For 10 lead-doped crystals, the question is which one has a substitution energy of 1.19 eV within 0.10 eV. Runs use PBEsol with the unnamed plane-wave code, one crystal at a time. Earlier calculations give the distance to the site's neighbours of each candidate, listed below.

| candidate | crystal structure | defect | mean distance to neighbours (Å) |
|---|---|---|---|
| Ga2InN3 | Cm | Pb-doped, cell of 24 atoms | 2.2276 |
| AlPt3 | Cu3Au type | Pb-doped, cell of 32 atoms | 2.8388 |
| Sc3Ga2InN6 | Cm | Pb-doped, cell of 48 atoms | 2.3736 |
| CsLiMoO4 | F-43m | Pb-doped, cell of 28 atoms | 2.3146 |
| Zn2GaNO2 | Cmc2_1 | Pb-doped, cell of 36 atoms | 2.1956 |
| TaAs | I4_1md | Pb-doped, cell of 36 atoms | 2.7369 |
| GaInCuAgSe4 | I-4 | Pb-doped, cell of 32 atoms | 2.8854 |
| CuInS2 | P-4m2 | Pb-doped, cell of 32 atoms | 2.6967 |
| Hf3Ti3C2N4 | Cm | Pb-doped, cell of 36 atoms | 2.4104 |
| Ba3MoO6 | C2/m | Pb-doped, cell of 40 atoms | 2.4975 |

Within lead-doped crystals, earlier data link a larger distance to the site's neighbours with a lower substitution energy in most cases. This guides the choice, and the rule is not applied beyond lead-doped crystals.

The first candidate is Pb-doped Zn2GaNO2, with a substitution energy of 3.63 eV. Above target, so a larger distance to the site's neighbours is needed. Pb-doped Ba3MoO6, at 2.4975 Å, gives 3.42 eV. The next candidate, Pb-doped TaAs, has a larger distance to the site's neighbours of 2.7369 Å and gives 3.37 eV. Too high: the search moves to a larger distance to the site's neighbours, choosing Pb-doped GaInCuAgSe4 (2.8854 Å). The result is 1.14 eV. With this result the crystal meets the target of 1.19 eV, after four runs in all.